# W2C (CdI2 type): biaxial strain in the (0001) plane required for a given mean nearest-neighbour distance

This search determined the biaxial strain in the (0001) plane at which the mean nearest-neighbour distance of W2C (CdI2 type) equalled 2.131 Å within 0.001 Å, using r2SCAN in the unnamed plane-wave code. The available settings were limited to -1.6, -0.8, 0, +0.8 and +1.6 %, and no runs were made at other values.

The run at 0 % came first and gave 2.121 Å.

It was known that stretching a crystal usually moves its atoms apart. As the value was too low, +1.6 % was chosen next, and it gave 2.131 Å. This lay within the tolerance, and no further settings were tried.